Among 15 crystals of four elements, we looked for a crystal whose formation energy came to -1.35 eV/atom, to within 0.05 eV/atom, running PBE+D3(BJ) in GPAW for one candidate at a time.

Here is the mean nearest-neighbour distance for each candidate, as known from earlier calculations.

```
candidate,mean nearest-neighbour distance (Å)
V3ReSe4S4 (P-6m2),2.41
Hf3Te2SeS3 (P31m),2.63
WMo3Te7Se (Pm),2.70
Nb2BiSbCl16 (C2),2.38
WMoTe2Se2 (Pmn2_1),2.61
ZrHfPt2Se8 (C2/m),2.58
GaIn5Se5S (P3m1),2.61
ZrNbTeS3 (P3m1),2.57
Nb2Mo2Se7S (P3m1),2.54
ZnAl2SiO6 (P-3m1),1.82
HfTa2SeS5 (P3m1),2.51
AgAuIBr (P3m1),2.82
CuSbPCl (P3m1),2.55
ZrHfSeS5 (Pm),2.39
Hf4Te3Se3S2 (P3m1),2.69
```

Earlier results for crystals of four elements showed that those with a larger mean nearest-neighbour distance mostly had a higher formation energy. We used that to guide the choice.

1. First up was WMoTe2Se2. Its formation energy was -0.34 eV/atom.
2. The value was too high. Next came ZrHfSeS5, a crystal with a smaller mean nearest-neighbour distance (2.39 Å), and it gave -1.34 eV/atom.

This was the crystal we wanted, so we stopped there.